In this example we want to find the pressure at which the band gap of Sb2TeSe2 (R-3m) comes to 0.62 eV, within 0.02 eV. We answer this with calculations using HSE06+D3 in VASP. Only 0, 0.5, 1 and 2 GPa are available as settings for the runs, and any answer must be chosen from among them.

A first run at 0 GPa gives us 0.82 eV. Since the first run sat at the edge of the available settings and its value was too high, all remaining candidates lie on one side. Of these, 1 GPa comes next, and it gives 0.62 eV. That is close enough to 0.62 eV, so the answer is 1 GPa, where the value is 0.62 eV. Altogether we needed two runs.